**Searching crystals that contain zinc for a wanted formation energy**

Task: among 10 crystals that contain zinc, find one with a formation energy of -1.9049 eV/atom, within 0.0400 eV/atom. Each candidate is calculated separately with r2SCAN in VASP. Before starting, look at the mean nearest-neighbour distance of the candidates, which earlier calculations provide:

| candidate | mean nearest-neighbour distance (Å) |
|---|---|
| ZnPbSeS (P3m1) | 2.5523 |
| Mg3Zn2Be3S8 (C2/m) | 2.2532 |
| ZnCd3O4 (Pm-3m) | 2.3191 |
| ZnCdHg2Te4 (Pmm2) | 2.7460 |
| ZnCu2SiTe4 (I-42m) | 2.5704 |
| Zn2SnPbAs4 (Ama2) | 2.5133 |
| Cu2ZnSnSe4 (I-42m) | 2.4388 |
| Zn3HgTe2S2 (P3m1) | 2.4754 |
| Zn4SiGeO8 (P3m1) | 1.8124 |
| Zn7HgTe7Se (Pm) | 2.6184 |

To pick the next candidate, we use a trend seen in earlier results for crystals that contain zinc: a larger mean nearest-neighbour distance mostly comes with a higher formation energy.

The first candidate is Cu2ZnSnSe4, with a formation energy of -0.4747 eV/atom. That is too high, so the next candidate should have a smaller mean nearest-neighbour distance: Zn4SiGeO8, with 1.8124 Å. It gives -1.9064 eV/atom. Since the result lies within the tolerance, the search is over and this crystal is the one sought.